Which of the crystals of two elements reaches the wanted transverse speed of sound?

Which of 10 crystals of two elements has a transverse speed of sound of 4.6 km/s, within 0.2 km/s? We calculate the transverse speed of sound one candidate at a time with PBE+D3(BJ) in SIESTA. The following table gives the mean atomic mass, known in advance, for each candidate.

```
candidate	mean atomic mass (u)
AlAs (zinc blende)	51
MgTe (zinc blende)	76
AlP (zinc blende)	29
CdSe (wurtzite)	96
LiBr (wurtzite)	43
KBr (rock salt)	60
AlN (zinc blende)	20
MgSe (wurtzite)	52
AlSb (zinc blende)	74
MgO (rock salt)	20
```

Earlier results for crystals of two elements show that those with a higher mean atomic mass mostly have a lower transverse speed of sound. We use this to guide the choice.

We start with CdSe, which gives 1.5 km/s.

This is too low, so we move to a crystal with a lower mean atomic mass: MgSe, with 52 u. It gives 2.1 km/s.

Since the value is too low, we try AlN, which has a lower mean atomic mass (20 u). It gives 6.1 km/s.

From the last two points, a straight line gave about 32 u for the mean atomic mass at the target. AlP, with 29 u, was nearest among those left and gave 4.5 km/s.

This is the crystal we look for, and no further candidates are needed.